Setting the in-plane stress of BaZrB2O6 (R-3) by adjusting the biaxial strain in the (0001) plane

Here I determine the biaxial strain in the (0001) plane at which BaZrB2O6 (R-3) reaches an in-plane stress of -3.6 GPa, within 0.4 GPa, by calculation with PBEsol in GPAW. For the calculations, I am limited to -2, -1, +1 and +2 %.

The first run, at -1 %, gives -2.0 GPa.

So far the value is too high. From physics, more stretching needs more tensile stress. I therefore continue with -2 %, and the result is -3.7 GPa.

This is within the tolerance, so the search ends here after two runs.